**Screening crystals of four elements for a target effective electron mass**

The question is which of 15 crystals of four elements has an effective electron mass of 0.14 mₑ, within 0.02 mₑ. The effective electron mass is calculated for one candidate at a time, with PW91 in SIESTA. The structures used here were not relaxed with the same method. Their relaxation had been done with r2SCAN. Earlier calculations give the band gap of each candidate. The table lists them.

| candidate | structure | band gap (eV) |
|---|---|---|
| ScGaInN3 | I4mm | 0.86 |
| Rb2CdSe2O6 | R-3m | 3.78 |
| Na2CdSe2O6 | R-3m | 3.66 |
| ZrHfSn2S8 | C2/m | 0.30 |
| YSc2Ga2N5 | Imm2 | 0.81 |
| Tl2CdSe2O6 | R-3m | 3.02 |
| Cs2CdSe2O6 | R-3m | 3.66 |
| Ba3HfTi2O9 | Pmm2 | 2.14 |
| K2CdSe2O6 | R-3m | 3.79 |
| Ba2TiSnO6 | P4/mmm | 1.85 |
| Mg5HgSe2S4 | Cm | 1.80 |
| AlGa3In2N6 | P31m | 1.35 |
| KScSn2O6 | Amm2 | 1.11 |
| ZrHf3Sn4S16 | P2/m | 0.31 |
| Ba3HfSn2O9 | P4/mmm | 1.33 |

Among crystals of four elements, a larger band gap mostly goes with a larger effective electron mass. Earlier results show this. We use it to choose the next candidate.

The first crystal tried is Mg5HgSe2S4. The result is 0.22 mₑ. This result is too high. A crystal with a smaller band gap is tried next. That is AlGa3In2N6, with a band gap of 1.35 eV. It gives 0.14 mₑ. The value meets the target of 0.14 mₑ. The search ends with this crystal.